**Screening crystals of two elements for a target Debye temperature**

We sought, among 15 crystals of two elements, a crystal with a Debye temperature of 296 K to within 9 K. Candidates were calculated one after another with SevenNet-0 using SevenNet 0.13.0. The following table gives the mean nearest-neighbour distance of the candidates, taken from earlier calculations.

\begin{tabular}{lr}
\hline
candidate & mean nearest-neighbour distance (Å) \\
\hline
NbN (I4\_1md) & 2.2482 \\
La3Au4 (R-3) & 3.0665 \\
KP2 (cubic Laves) & 2.8849 \\
Nb3Co (Pm-3n) & 2.6135 \\
Si3Ge (P-4m2) & 2.3809 \\
FeB2 (P6/mmm) & 1.9130 \\
Al8Co3 (C2/m) & 2.5488 \\
NiAg (P4/mmm) & 2.7155 \\
ScAl2 (cubic Laves) & 2.8368 \\
ZrRu (CsCl type) & 2.8428 \\
Mg3Sb2 (P-3m1) & 2.9104 \\
NiPd (WC type) & 2.6228 \\
Co4Cu (Cm) & 2.4597 \\
ScCu (CsCl type) & 2.8190 \\
Nb3Hg (Pm-3n) & 2.7337 \\
\hline
\end{tabular}

Among crystals of two elements, a larger mean nearest-neighbour distance has mostly been found together with a lower Debye temperature in earlier results, and the selection of candidates was guided accordingly. For La3Au4, the first candidate, the calculation yields 133 K. To raise the result, we selected a crystal with a smaller mean nearest-neighbour distance: NiPd, at 2.6228 Å. Its calculation yields 307 K. To lower the result, we selected a crystal with a larger mean nearest-neighbour distance: NiAg, at 2.7155 Å. Its calculation yields 298 K. As this value matches the target within the tolerance, the search ends with this crystal, after three runs in total.